The task is to find the biaxial strain in the (110) plane at which the mean nearest-neighbour distance of AlAs (zinc blende) reaches 2.3957 Å, within 0.0030 Å. We answer this with PBEsol calculations in VASP 6.6.1. Calculations are limited to this set: -4.5, -3, -1.5 and 0 %.

At 0 %, our first calculation gives 2.4600 Å. It helps to remember that stretching a crystal usually moves its atoms apart. Our value is too high, so -1.5 % is the next setting on the right side, and it gives 2.4366 Å. A straight line through the last two runs reaches the target at about -4.1 %. The nearest setting available is -4.5 %, which gives 2.3969 Å. That is close enough to 2.3957 Å, and the search ends after three runs.